**Screening films with (001) faces for a target electron affinity**

Calculations with HSE06@PBE in GPAW are run on 9 films with (001) faces in turn. The aim is an electron affinity of 1.42 eV. The tolerance is 0.10 eV. r2SCAN was used for an earlier relaxation of the crystal structures.

Each candidate has a band gap from earlier calculations. These values are collected in the following table.

| candidate | crystal structure | film | band gap (eV) |
|---|---|---|---|
| AlN(001) | rock salt | 14.2 Å | 4.4 |
| NaH(001) | rock salt | 21.5 Å | 4.1 |
| PtSnSe(001) | P2_13 | 6.4 Å | 1.1 |
| RbBSe3(001) | P2_1/c | 8.9 Å | 2.7 |
| Al4GeO8(001) | C2/m | 22.7 Å | 4.0 |
| Na2Be2O3(001) | P2_1/c | 9.8 Å | 4.6 |
| Cs3HF2(001) | Immm | 6.4 Å | 3.6 |
| SiGe2(001) | C2/c | 12.9 Å, H-capped | 1.5 |
| KNaTe(001) | Pnma | 18.5 Å | 2.6 |

In earlier results for films with (001) faces, the band gap and the electron affinity mostly move in opposite directions. Candidates with a larger band gap are therefore expected to have a smaller electron affinity. This guides the choice.

1. The search begins with PtSnSe(001), which gives an electron affinity of 4.58 eV.
2. The target is lower than this result. The next choice is Al4GeO8(001), whose band gap is larger, at 4.0 eV. It gives 3.90 eV.
3. Since the value is too high, the next crystal needs a larger band gap. Na2Be2O3(001) has a band gap of 4.6 eV. Its calculated value is 1.40 eV.

This crystal meets the tolerance. The search among candidates is complete.